Selecting from crystals that contain potassium by maximum zone-centre phonon frequency without LO shift

Given 12 crystals that contain potassium, we look for one whose maximum zone-centre phonon frequency without LO shift equals 881.30 cm⁻¹ within 40.00 cm⁻¹, calculating candidates one by one with PBEsol in Quantum ESPRESSO 7.5. Values of volume per atom for the candidates, known from earlier calculations, are given in the table.

\begin{tabular}{lrr}
\hline
candidate & structure & volume per atom (Å³) \\
\hline
KAlMo2O8 & P-3m1 & 15.65 \\
KYSe2 & R-3m & 28.02 \\
K4CdP2 & R-3m & 34.74 \\
K2PdC2 & P-3m1 & 23.23 \\
KTlI2 & P-3m1 & 41.90 \\
K2BrCl & C2/m & 32.40 \\
K2CdH4 & I4/mmm & 15.86 \\
KGeI3 & cubic perovskite & 39.74 \\
K2MgH4 & I4/mmm & 15.12 \\
KO & P-62m & 17.54 \\
K5AgTe3 & P-62m & 42.44 \\
KSrSiO3F & P-6m2 & 17.94 \\
\hline
\end{tabular}

Among crystals that contain potassium, a larger volume per atom mostly goes with a lower maximum zone-centre phonon frequency without LO shift, according to earlier results. The search uses this rule.

The first run concerns K5AgTe3 and gives 148.83 cm⁻¹. The result falls short of the target. We therefore choose KYSe2, whose volume per atom is smaller (28.02 Å³), and obtain 210.80 cm⁻¹. The result is below target, so a smaller volume per atom is called for. KAlMo2O8 has 15.65 Å³ and comes out at 999.24 cm⁻¹. A linear estimate based on the last two runs points to a volume per atom of about 17.50 Å³. KO, at 17.54 Å³, is the nearest remaining choice and gives 866.04 cm⁻¹. This is the required crystal. The search took four runs.